Search among films with (010) faces that contain nitrogen for a target ionisation energy

The ionisation energy of 13 films with (010) faces that contain nitrogen is calculated one by one with PBEsol in Quantum ESPRESSO 7.5 until one comes to 4.0 eV within 0.1 eV. Known band gap of the candidates, from earlier calculations:

```
candidate	crystal structure	film	band gap (eV)
Sc3In2N5(010)	Immm	4.5 Å	1.44
Ga3AsPN(010)	Cm	5.5 Å	0.64
Mg2Be4P3N(010)	Cm	3.5 Å	2.36
Al2GaN3(010)	Imm2	9.4 Å	2.22
Sc3AlN4(010)	P2_1/m	6.2 Å	1.11
B4PN3(010)	Cm	4.1 Å	1.56
Al4Ga3In2N9(010)	–	14 Å, In at the surface	0.31
GaAlN2(010)	Pmc2_1	5.4 Å	2.33
Sc3AlInN5(010)	Imm2	6.7 Å	0.88
NbNO(010)	P2_1/c	5.0 Å	0.92
MgCd2C3N6(010)	C2/m	5.2 Å	2.27
Al3InN4(010)	Cm	6.4 Å	1.79
ZrSiN2F2(010)	Fdd2	7.4 Å	2.72
```

The candidates are films with (010) faces that contain nitrogen. Earlier results for films with (010) faces that contain nitrogen indicate that a larger band gap mostly comes with a higher ionisation energy, and this guides which candidate is tried.

The first candidate is Al2GaN3(010), with an ionisation energy of 5.7 eV.

The result exceeds the target. Next is Sc3AlInN5(010), whose band gap is smaller at 0.88 eV, and it gives 4.0 eV.

This crystal is the one sought, and the search ends after two runs.